This search looked for the strain along [010] under uniaxial stress at which Fe3CoB4 (Pm) had a mean nearest-neighbour distance of 1.930 Å, within 0.001 Å. All runs used PBEsol in VASP 6.6.1. Only the settings -3.6, -2.4, -1.2 and 0 % were accessible to the calculations.

Starting at 0 %, the calculation returned 1.951 Å. Because stretching a crystal usually moves its atoms apart, a value that was too high pointed towards -1.2 %. The run at -1.2 % gave 1.945 Å. Drawing a straight line through the last two results gave about -4.2 % for the target. The run at -3.6 %, the nearest possible setting, gave 1.930 Å. With this result inside the tolerance, the search was complete after three runs.